# Matching a density within crystals of space group Pmm2

The goal is to find, among 11 crystals of space group Pmm2, one with a density of 6.945 g/cm³ ± 0.300 g/cm³. Each candidate is calculated with PET-OMat-S in UPET 0.3.1.

The mean atomic mass is available for each candidate beforehand:

| candidate | mean atomic mass (u) |
|---|---|
| In2Cd3Pt3 | 144 |
| CaCdPCl | 55 |
| Zr2Hf4Ni3Pt3Ge6 | 116 |
| NiPd2Pt | 117 |
| Ti5Ta3Si8 | 63 |
| Zr2PdPtSiGe | 97 |
| Hf4Ta3VSi8 | 96 |
| ZrTa3C4 | 85 |
| MnCoNiPt | 92 |
| Sr2Al2GaGe | 62 |
| MnFe2Ni6Pd3 | 70 |

In earlier results for crystals of space group Pmm2, the density is mostly higher where the mean atomic mass is higher. The search relies on this within these crystals.

1. We start with ZrTa3C4. Its density comes out as 11.752 g/cm³.
2. Above the target, so the search turns to a lower mean atomic mass. CaCdPCl, at 55 u, yields 3.740 g/cm³.
3. A straight line through the last two results puts the target at a mean atomic mass of about 67 u. Of the remaining candidates, MnFe2Ni6Pd3 comes nearest (70 u) and gives 9.357 g/cm³.
4. A straight line through the two latest results suggests a mean atomic mass of about 64 u. The next run is for Ti5Ta3Si8, at 63 u, and gives 6.821 g/cm³.

The search therefore ends here, with this crystal as the one sought.